## Finding the right share of Cd replaced by Zn for a chosen electronic permittivity in CdS (wurtzite)

We want the share of Cd replaced by Zn at which CdS (wurtzite) has an electronic permittivity of 5.849, to within 0.010, and we find it with PBE calculations in VASP. Runs are possible at 33.3, 66.7, 83.3 and 100 %, and at no other settings.

The search opens at 83.3 %, with a result of 5.901. The value is above the target, and it is not yet clear which way the setting should change. At 66.7 % the result is 5.951. The last step made things worse, so the search turns back to 100 % on the other side. There the result is 5.847. With this result inside the tolerance, the search is complete after three runs.

The table below lists every run described above, in the order in which they were made.

```
share replaced (%)  electronic relative permittivity
83.3                                           5.901
66.7                                           5.951
100                                            5.847
```